## Finding the pressure that gives HfGeO4 (I4_1/a) a target mean nearest-neighbour distance

This page tracks a search for the pressure that brings the mean nearest-neighbour distance of HfGeO4 (I4_1/a) to 1.8382 Å within 0.0010 Å, with each run done in GPAW at the r2SCAN level. The settings open to us are 0, 5, 10 and 20 GPa, and no runs are possible in between.

Starting from 5 GPa, the result is 1.8297 Å.

Our current value is too low. Physics points the way here: pressure usually brings the atoms closer together. Following that, we moved to 0 GPa and obtained 1.8376 Å.

The result is within the tolerance, which completes the search after two runs.